## Setting the band gap of ZrTi3O8 (P-4m2) through the biaxial strain in the (110) plane

Take ZrTi3O8 (P-4m2). We change its biaxial strain in the (110) plane until the band gap is 2.345 eV, within 0.008 eV. The calculations are r2SCAN, done in GPAW 26.7.0. Nothing between the listed points is computed. The available settings are -3.6, -2.4, -1.2 and 0 %.

We start at 0 %. The result is 2.502 eV. With the extreme setting yielding an excessive value in the first run, the remaining candidates all lie on a single side. The subsequent calculation at -1.2 % returns 2.461 eV. Use the last two points for a linear estimate. That gives about -4.6 %. The available setting nearest to it is -3.6 %, with 2.348 eV. That is close enough to the target. The search took three runs.